Finding the biaxial strain in the (0001) plane that gives CrB2 (P6/mmm) the right net spin moment per atom

The question is which biaxial strain in the (0001) plane gives CrB2 (P6/mmm) a net spin moment per atom of -0.004 μB, within a tolerance of 0.009 μB. Each step is a calculation with LDA (VWN), carried out in FLEUR. The structures themselves were not optimized in this step but had already been relaxed with PBEsol. Runs are available at -1.5, 0, +1.5 and +3 % and at no other settings.

A first calculation at 0 % yields 0.116 μB. Since the value is too high and the direction is not yet known, a second run is made at +1.5 %. It yields 0.047 μB. A straight line through the last two runs reaches the target at about +2.6 %. The nearest available setting is +3 %, which gives 0.000 μB. That is within the tolerance, so the search ends there, after three runs.